Aim of these runs: find the thickness of a film with (110) faces at which the surface energy of AlAs (zinc blende) comes to 0.725 J/m² within 0.004 J/m². Method: TPSS, program: VASP 6.6.1. I can only run the calculations at 4, 8, 12.1 and 16.1 Å.

The first setting I try is 4 Å. Result: 0.596 J/m².

With the first run at an end of the range and its value too low, only settings on one side remain. I tried 8 Å and got 0.726 J/m². The result matches the target of 0.725 J/m² closely enough, so I end the search.